Calculations with PBEsol in VASP 6.6.1 are used to find which of 16 crystals that contain bismuth reaches a formation energy of -1.8440 eV/atom, within 0.1000 eV/atom. We go through the candidates one by one.

Before we begin, it helps to see what is known. Earlier calculations give the following mean nearest-neighbour distances for the candidates.

```
candidate    structure  mean nearest-neighbour distance (Å)
AlBiO3             R-3                                1.940
In4BiSbP2          R3m                                2.631
Na2BiSbO6           R3                                2.066
NaBiS2            Cmmm                                2.801
BaCaMg4Bi4        P2/m                                3.011
Sr2TaBiO6       P2_1/c                                2.137
CuSiBiS            R3m                                2.319
K2NbBiO6        P4/mmm                                2.176
TlMo2BiO6         Pmm2                                2.094
YIn2BiO6         P-3m1                                2.158
LaScFeBiO6          R3                                2.073
LuGa2BiO6        P-3m1                                1.996
Ge2BiSb3Se8       C222                                2.784
InPbBiTe4        I-4m2                                3.005
Ni6Bi5Sb           R32                                2.606
ScAlBi2O6          R3m                                1.984
```

A trend from earlier results guides the choice. Among crystals that contain bismuth, those whose mean nearest-neighbour distance is larger mostly have a formation energy that is higher.

Our first calculation is for YIn2BiO6. The formation energy is -2.0372 eV/atom. The value is below the target. We therefore choose K2NbBiO6, which has a larger mean nearest-neighbour distance of 2.176 Å, and obtain -1.8892 eV/atom. This is within the tolerance of the target, so this crystal is the one we were looking for.